The minimum direct gap of LaAlO3 (cubic perovskite) depends on the strain along [110] under uniaxial stress. The setting at which it reaches 3.18 eV, within 0.02 eV, is located here by calculations with LDA in FLEUR. These calculations start from structures that had been relaxed with r2SCAN. The available settings are restricted to 0, +1, +2 and +3 %, and no intermediate values can be computed.

Starting at 0 %, one obtains 3.53 eV. The first run used a setting at one end of the available range, and its result was too high. Only settings on one side therefore remain, and the next run uses +1 %, which gives 3.42 eV. Drawing a straight line through the two most recent results, one expects the target at roughly +3.2 %. At +3 %, the nearest setting to this, the value is 3.19 eV. The result is thus close enough to the target, and the search is complete after three runs.